Which of the crystals that contain nitrogen has the wanted minimum direct gap

Below, 14 crystals that contain nitrogen are examined one at a time until one has a minimum direct gap within 0.080 eV of 2.173 eV. Each minimum direct gap is calculated with LDA in VASP 6.6.1.

The table below lists the mean nearest-neighbour distance of each candidate, taken from earlier calculations.

```
candidate,structure,mean nearest-neighbour distance (Å)
ScInN2,Cm,2.10
K2Zn3TeN2,P6/mmm,2.29
YSc2In2N5,R3m,2.28
Sc3AlIn2N6,C2/m,2.15
LuScAlN3,Imm2,2.13
ScInN2,I4_1/amd,2.21
Hf3Si3N8,R3,1.80
BN,wurtzite,1.55
InAlN2,I-42d,1.95
YScN2,P3m1,2.16
TiZnN2,I-42d,1.93
Al3Ga5N8,Pmm2,1.88
MgZrN2,P3m1,2.06
ScInN2,Pna2_1,2.09
```

We rely on a trend seen in earlier results for crystals that contain nitrogen. Those with a larger mean nearest-neighbour distance mostly have a smaller minimum direct gap.

For the first candidate, K2Zn3TeN2, the minimum direct gap comes out as 0.782 eV. The value lies below the target. The next candidate, LuScAlN3, has a smaller mean nearest-neighbour distance of 2.13 Å and yields 0.989 eV. Since the value falls short of the target, InAlN2 was taken next because of its smaller mean nearest-neighbour distance of 1.95 Å. The result is 1.516 eV. A linear estimate from the last two results points to a mean nearest-neighbour distance of about 1.73 Å. The closest candidate left is Hf3Si3N8, at 1.80 Å. It gives 2.698 eV. From a linear estimate based on the last two results, the target should lie at a mean nearest-neighbour distance of roughly 1.87 Å. We take Al3Ga5N8, whose mean nearest-neighbour distance of 1.88 Å is nearest, and get 2.226 eV. This is the crystal we were looking for, and the search ends here.